At which pressure does P3N5 (Imm2) have a lattice parameter a of 2.601 Å, within 0.002 Å? We answer this question with r2SCAN calculations in VASP. Only the settings 0, 4, 8 and 16 GPa are open to us for calculations.

We begin with a run at 0 GPa, which gives 2.611 Å. So far the result is too high. We know that pressure usually shortens the lattice parameters. This points to 8 GPa, which yields 2.594 Å. A straight line through the last two runs reaches the target at about 4.7 GPa. The nearest available setting is 4 GPa, which gives 2.602 Å. Since the value is within the tolerance, the search ends.